A screen of crystals that contain germanium for a chosen Young's modulus

Among 8 crystals that contain germanium, we look for one whose Young's modulus comes to 135.88 GPa, with a tolerance of 0.80 GPa. We compute the Young's modulus candidate by candidate, using AM05 in VASP 6.6.1.

From earlier calculations, I already know the formation energy of every candidate:

```
candidate     structure  formation energy (eV/atom)
SiGe             Pmc2_1                      0.0203
SiGe           wurtzite                      0.0271
ZrPdGe     half-Heusler                     -0.8053
TiPdGe     half-Heusler                     -0.6429
SiGe               R-3m                      0.0213
SiGe        zinc blende                      0.0159
HfPdGe     half-Heusler                     -0.7519
GeSn        zinc blende                      0.0250
```

The choice follows a trend from earlier results. In crystals that contain germanium, the Young's modulus is mostly lower when the formation energy is higher.

1. We begin the search with TiPdGe. Its Young's modulus comes out as 147.09 GPa.
2. To bring the result down, we look for a crystal with a higher formation energy. SiGe (zinc blende), at 0.0159 eV/atom, gives 137.78 GPa.
3. Because the result is too high, we move to a higher formation energy and choose SiGe (wurtzite) (0.0271 eV/atom). Its result is 136.03 GPa.

The result falls within the tolerance, so this is the crystal the search is after.